# Finding a crystal with a set Debye temperature among crystals of space group R-3m

Among 10 crystals of space group R-3m, which reaches a Debye temperature of 237 K to within 20 K? SevenNet 0.13.0 calculations with SevenNet-l3i5, one candidate at a time, will tell.

For all candidates, the mean atomic mass is known in advance:

```
candidate    mean atomic mass (u)
InAgS2                      71.70
BaPbF4                      70.09
Cs4NbTlBr12                 99.32
Rb2Pb3Bi                   166.92
AgHF2                       36.72
LiScO2                      20.97
Mg5Zn2O7                    26.02
NaTaAs2                     88.45
Hf5Al2C3                    98.24
TiMo2B6                     33.85
```

Guide for the choice: in earlier results for crystals of space group R-3m, the Debye temperature was mostly lower where the mean atomic mass was higher.

The first candidate is Cs4NbTlBr12, with a Debye temperature of 86 K. Below the target. Next is BaPbF4, whose mean atomic mass is lower at 70.09 u, with a result of 247 K. This is the crystal that was looked for. Total: two runs.